One of 10 single layers is wanted whose effective hole mass is 0.462 mₑ within 0.080 mₑ. The effective hole mass comes from r2SCAN+rVV10 runs in VASP, one crystal per run. The candidates and their band gaps, as obtained in earlier calculations:

```json
[
  {"candidate": "Hg2MoO4", "band gap (eV)": 2.7},
  {"candidate": "SnSb2Te2Se2", "band gap (eV)": 0.6},
  {"candidate": "Sb4Te2Se3S", "band gap (eV)": 1.0},
  {"candidate": "NbSn2BiO6", "band gap (eV)": 3.0},
  {"candidate": "AlGa2In3Te2Se4", "band gap (eV)": 1.8},
  {"candidate": "MoSe2", "band gap (eV)": 1.6},
  {"candidate": "MgSnP2S6", "band gap (eV)": 2.1},
  {"candidate": "InSe", "band gap (eV)": 2.1},
  {"candidate": "ScGe2SbS5", "band gap (eV)": 0.9},
  {"candidate": "ScInTe3", "band gap (eV)": 0.8}
]
```

Guide for the choice: in earlier results for single layers, the effective hole mass was mostly larger where the band gap was larger.

First run: SnSb2Te2Se2, giving 0.299 mₑ. The result is below the target. We move to a larger band gap and take ScInTe3 (0.8 eV), which gives 0.239 mₑ. Against the rule of thumb, the value for ScInTe3 is further from the target. The band gap is clearly not the whole story. Since that is too low, Sb4Te2Se3S, with a larger band gap of 1.0 eV, is next. Result: 0.509 mₑ. The crystal fits the target 0.462 mₑ. The search is finished.